Which of 11 crystals of space group I4/mmm has a density of 4.707 g/cm³, within 0.400 g/cm³? The density is calculated with PBE in VASP 6.6.1 for one candidate at a time.

The table below lists each candidate together with its mean atomic mass, which is known beforehand.

```
candidate      mean atomic mass (u)
Zn2SiO4                       31.83
Ba4ZrHf2SnO12                 65.41
K2La2Ti3O10                   38.80
Fe2Co3Pt2                     96.95
AuPd                         151.69
BaSr2Sn4PbO12                 59.33
Ca4P2O                        34.04
Cu5Br4Cl                      67.28
YAg2P2                        73.32
EuIr2Ge2                     136.33
Rb5Ca2As3                     73.23
```

For crystals of space group I4/mmm, earlier results indicate that the mean atomic mass and the density mostly rise together: a higher mean atomic mass tends to accompany a higher density. The choice of candidates follows this. The first candidate is Ca4P2O, with a density of 2.574 g/cm³. To raise the value, the next candidate is BaSr2Sn4PbO12, with a higher mean atomic mass of 59.33 u. Its result is 6.982 g/cm³. A linear estimate from the last two results puts the target near a mean atomic mass of 46.28 u. The nearest remaining candidate is K2La2Ti3O10 (38.80 u), which yields 4.772 g/cm³. This crystal fulfils the condition, which concludes the search.